To find the biaxial strain in the (0001) plane that brings the strain normal to the plane of WS2 (P6_3/mmc) to 0.995 % (within 0.100 %), I ran a series of GFN1-xTB calculations in tblite. Keep in mind that I can only compute at -3, -1.5, +1.5 and +3 %.

First I tried +3 %. That gives -1.114 %. The result so far is too low, and a crystal that is stretched in a plane usually gets thinner across it. That points to +1.5 %, and the run there gave -0.550 %. From a linear estimate on the last two runs, the target should be at about -2.6 %. I went with -3 %, the nearest option, and it gives 1.052 %. Since this is within the tolerance, I ended the search here.